Task: find the strain along [001] under uniaxial stress at which the volume per atom of Ba2HfO4 (I4/mmm) reached 16.879 Å³, within 0.010 Å³. Calculations were run with PBE in SIESTA. Settings available for the runs: -3, -2, -1 and 0 %. Nothing in between could be run.

The series began at −1 %, with a result of 17.042 Å³. The value so far was too high. Since stretching a crystal usually gives it more volume, the next run used −3 %, on the side this pointed to, and gave 16.876 Å³. That met the target within the tolerance. The search was closed after two runs.